For Fe4Ni3 (Immm), we vary the biaxial strain in the (001) plane until the mean nearest-neighbour distance matches 2.471 Å within 0.002 Å. All runs use SevenNet-l3i5 in SevenNet 0.13.0. The available settings are limited to -3.6, -2.4, -1.2 and 0 %.

The first run, at −3.6 %, gives 2.455 Å. We know that stretching a crystal usually moves its atoms apart. As the present value is too low, the search continues with −2.4 % and obtains 2.472 Å. The search therefore ends after two runs, since the result falls within the tolerance.